Finding the shear strain between [001] and [100] that gives Ba3Se2S (Immm) a target band gap

Question: at which shear strain between [001] and [100] does the band gap of Ba3Se2S (Immm) reach 4.111 eV, within 0.006 eV? We answer it with calculations using GLLB-SC in GPAW. Before these calculations, the structures had been relaxed with HSE06. The available settings are 0, +1.5, +3 and +4.5 %. There are no runs at any other setting.

The first run is at +4.5 % and gives 4.017 eV.

We started at one end of the settings and landed too low. So the search continues on the only side left, with +1.5 %, giving 4.112 eV.

So +1.5 % is the answer, with 4.112 eV. We needed two runs.

Between the runs, interpolation puts exactly 4.111 eV at roughly +1.53 %.